I wanted to find the share of Be replaced by Mg at which Be (hcp) has a lattice parameter c of 4.46 Å (tolerance 0.10 Å), so I ran UPET 0.3.1 with PET-OMAD-S at several settings. Runs are possible only at 0, 12.5, 50, 75 and 100 %.

At 0 %, the first result was 3.55 Å.

The value from my first run was too low, and that run had used the last setting available in that direction. That left one side only, so I tried 12.5 % and got 3.69 Å.

The last two runs, joined by a straight line, point to about 81 %. I went with 75 %, the closest I could do, which gave 4.65 Å.

The results at 12.5 % and 75 % enclose the target, and a run at 50 % between them gave 4.16 Å.

I ended without a setting that works. 50 % and 75 % are adjacent settings whose results bracket 4.46 Å, yet both miss the tolerance. 75 % comes closest at 4.65 Å, and interpolating linearly puts the target near 65 %.